We sought the pressure at which the minimum direct gap of LaCuS2 (P2_1/c) reached 1.053 eV to within 0.020 eV, using PBEsol calculations in Quantum ESPRESSO. Runs were possible only at 0, 4, 8 and 16 GPa.

The search began at 4 GPa, with a result of 1.137 eV.

The value was above the target, and the direction was not yet known, so we tried 8 GPa next. This gave 1.043 eV.

The value was within the tolerance, which ended the search.